We look for a crystal among 12 crystals of three elements whose formation energy is -1.6427 eV/atom, to within 0.0700 eV/atom. Each candidate is calculated separately with PBEsol, using SIESTA.

Each candidate is listed below with its mean atomic mass, which is known in advance.

```
candidate             mean atomic mass (u)
TaSiC2 (P-4m2)                          58
GaIn3N4 (P-4m2)                         59
AgTeSe2 (I4/mmm)                        98
CdRuP2 (R3m)                            69
TiNb2N3 (I4/mmm)                        46
Al5As4P (R3m)                           47
KInSn (half-Heusler)                    91
NbCd2C2 (Imm2)                          68
GaInS2 (Pmn2_1)                         62
Al2Cu3Ag3 (Pm)                          71
Nb5MoN6 (P-6m2)                         54
Mn2FePd3 (Pmmm)                         81
```

Earlier results for crystals of three elements show that those with a higher mean atomic mass mostly have a higher formation energy. This guides the choice of the next candidate.

Run 1: Al2Cu3Ag3, which gives -0.0810 eV/atom. That is too high, so a crystal with a lower mean atomic mass is next: TiNb2N3, with a mean atomic mass of 46 u. It gives -1.6473 eV/atom. That meets the target of -1.6427 eV/atom, so the search stops with this crystal.